## Which of the crystals of space group Pm-3m that contain fluorine comes closest to the target bulk modulus

The question for this part of the work was which of 10 crystals of space group Pm-3m that contain fluorine reaches a bulk modulus of 47.76 GPa, within 2.00 GPa. We answered it with PET-MAD-S 1.6 calculations in UPET, one candidate after another.

Earlier calculations have already given the mean nearest-neighbour distance for every candidate, and these values are collected in the following table.

| candidate | mean nearest-neighbour distance (Å) |
|---|---|
| CsK3F4 | 2.7760 |
| NaAg3F4 | 2.4431 |
| Ca3PF3 | 2.6389 |
| SrCd3F8 | 2.3563 |
| CsRb3F4 | 2.8706 |
| Cs3KF4 | 2.9463 |
| Ba3CdF8 | 2.4920 |
| Ca3PbF8 | 2.3984 |
| Na4HF3 | 2.3100 |
| Ca3AsF3 | 2.6816 |

Within crystals of space group Pm-3m that contain fluorine, earlier results show the mean nearest-neighbour distance and the bulk modulus moving in opposite directions for the most part, with a larger mean nearest-neighbour distance mostly meaning a lower bulk modulus, and this informed the order of the search. A first calculation, for NaAg3F4, yielded a bulk modulus of 66.56 GPa. With the value above the target, we moved to Ca3AsF3, whose mean nearest-neighbour distance of 2.6816 Å is larger, and found 44.99 GPa. A linear estimate from the latest two points places the target at a mean nearest-neighbour distance of about 2.6510 Å, and Ca3PF3, whose mean nearest-neighbour distance of 2.6389 Å is closest among those left, gave 46.94 GPa. With this result the sought crystal had been found, and no further candidates were examined.